# Hf2CN (R-3m): biaxial strain in the (0001) plane for a specified in-plane stress

For Hf2CN (R-3m), the biaxial strain in the (0001) plane giving an in-plane stress of 5.9 GPa, within 0.6 GPa, is located through MACE-MPA-0 calculations in MACE. The available settings are limited to -1, -0.5, +0.5 and +1 %. No other values can be run.

The search begins at -0.5 %, with a result of -3.1 GPa. More stretching needs more tensile stress. As the value is too low, +1 % is the next setting to try. It gives 5.8 GPa. This is close enough to 5.9 GPa. The search is complete.